The aim is to find, among 11 crystals of space group P2/m that contain selenium, a crystal whose bulk modulus comes to 55.5 GPa within 0.9 GPa. The bulk modulus of one candidate at a time is calculated with PET-OMAD-S in UPET 0.3.1.

Earlier calculations supply the mean nearest-neighbour distance of the candidates, and the table below gathers these values.

```
candidate     mean nearest-neighbour distance (Å)
MgSnPb4Se6                                 2.9296
Cd8Se5S3                                   2.7524
Li2YSbTe2Se2                               2.8460
Sn3TeSe2                                   3.0067
Sn6Te5Se                                   3.0833
Ge8Se5S3                                   2.7267
Ge3TeSe2                                   2.8145
Li2ScTaSe4                                 2.6375
MgSnPb4Se4S2                               2.8837
Li2YSbSe4                                  2.7991
Cd6Te5Se                                   2.9205
```

For crystals of space group P2/m that contain selenium, earlier results show that the mean nearest-neighbour distance and the bulk modulus mostly move in opposite directions, with a larger mean nearest-neighbour distance usually meaning a lower bulk modulus. This pattern guided which candidates were tried.

The search starts with Li2YSbTe2Se2, whose bulk modulus comes out at 34.7 GPa. Since the value lies below the target, the search moves to a smaller mean nearest-neighbour distance and takes Li2ScTaSe4 (2.6375 Å), which yields 55.5 GPa. That result matches the target of 55.5 GPa, so this crystal is the one that was sought.